This part concerns Tl2SnCl6 (Fm-3m). Using r2SCAN calculations in the unnamed code, I search for the share of Tl replaced by Cs at which its lattice parameter c is 10.3497 Å, give or take 0.0200 Å. My runs are restricted to 0, 25, 50, 75 and 100 %.

I started at 25 %, which gives 10.1205 Å. The result lies below the target. To find out which way to go, I added a run at 50 %, with a result of 10.2490 Å.

From a straight line through the two most recent points, the target should be near 70 %. Running at 75 %, the closest available setting, gives 10.3491 Å. That result, 10.3491 Å at 75 %, is close enough to 10.3497 Å, and the search ends here after three runs.